**Target density of CaGa2 (P6_3/mmc): scan over biaxial strain in the (0001) plane**

Calculations with PBEsol in the unnamed code were run for CaGa2 (P6_3/mmc) to find the biaxial strain in the (0001) plane giving a density of 4.87 g/cm³, within 0.01 g/cm³. Runs could be carried out only at -1, 0, +1 and +2 %.

We started at +2 %, which gave 4.74 g/cm³. So far the value had been too low. It is established that stretching a crystal usually lowers its density, so +1 % was chosen for the next run, and it gave 4.80 g/cm³. A linear estimate from the last two runs put the target at about -0.2 %, so we ran at 0 %, the closest setting available. It gave 4.87 g/cm³. This met the requirement, and no further runs were made.